The aim is a crystal among 12 crystals of three elements whose band gap is 1.0 eV, within 0.1 eV. The band gap is obtained with PBE+D3 in Quantum ESPRESSO for one candidate after another.

For each candidate, the mean atomic mass is known in advance:

| candidate | structure | mean atomic mass (u) |
|---|---|---|
| GaAlP2 | P3m1 | 40 |
| Zn2SbI | P3m1 | 95 |
| Ca3PN | Pm-3m | 33 |
| CaCuO2 | P4/mmm | 34 |
| Hg2TeSe | R3m | 152 |
| GeSiC2 | P-4m2 | 31 |
| LiSbO2 | P3m1 | 40 |
| MgZnO2 | P4/mmm | 30 |
| CaCd2As2 | P-3m1 | 83 |
| In2CdO4 | spinel | 58 |
| CaCd2P2 | P-3m1 | 65 |
| Mg2SiO4 | spinel | 20 |

The choice among crystals of three elements is guided by earlier results. Within crystals of three elements, a higher mean atomic mass mostly comes with a smaller band gap.

First, LiSbO2 is calculated: 1.4 eV.

With the value too high, the next candidate is CaCd2P2, with a higher mean atomic mass (65 u). It yields 0.9 eV.

The search ends with this crystal, which meets the target of 1.0 eV after two runs.